Which pressure gives LiZnP (half-Heusler) the minimum direct gap we want?

Using r2SCAN in Quantum ESPRESSO, we search for the pressure at which the minimum direct gap of LiZnP (half-Heusler) equals 2.38 eV within 0.04 eV. The structures used here come from an earlier relaxation with PBEsol. The available runs cover 0, 3, 6 and 12 GPa, and no other settings.

Our first run is at 0 GPa. The result is 2.17 eV. Our first run sat at the end of the range of settings, and its value came out too low. Only settings on one side remain, so we try 3 GPa next, which gives 2.40 eV. This is within the tolerance, so the search ends here.